**The biaxial strain in the (0001) plane at which TiNbMo2S8 (P3m1) attains a chosen volume per atom**

For TiNbMo2S8 (P3m1), we searched for the biaxial strain in the (0001) plane that brings the volume per atom to 16.999 Å³, allowing a deviation of 0.060 Å³, using GFN1-xTB as implemented in tblite. Runs are available at -1, 0, +1 and +2 % and at no other settings.

At +1 %, the starting point, the result is 17.452 Å³. The value so far is too high. Since stretching a crystal usually gives it more volume, the next run moved to 0 %, which gave 17.167 Å³. The linear estimate based on the last two runs is about -0.6 %. Running at -1 %, the nearest setting on offer, gives 16.882 Å³. We could not find a setting within the tolerance of the target. The neighbouring settings -1 % and 0 % give results on either side of 16.999 Å³, and -1 % is the closer one at 16.882 Å³. A linear estimate between them reaches the target near -0.6 %.